**ReO3 (ReO3 type): finding the biaxial strain in the (001) plane that gives the wanted mean nearest-neighbour distance**

For ReO3 (ReO3 type), which biaxial strain in the (001) plane gives a mean nearest-neighbour distance of 1.8931 Å? A result within 0.0030 Å counts. We find out with PBEsol in VASP 6.6.1. Pick from -2.4, -1.2, 0, +1.2 and +2.4 %. Those are the only settings we can run.

At 0 %, the first run gives 1.8838 Å. With the value too low, we look to what we know: stretching a crystal usually moves its atoms apart. This points to +2.4 %, which gives 1.9026 Å.

A straight line through the last two points meets the target at roughly +1.2 %. So we try +1.2 % next. The result is 1.8931 Å. Good, that is within the tolerance. No more runs are needed.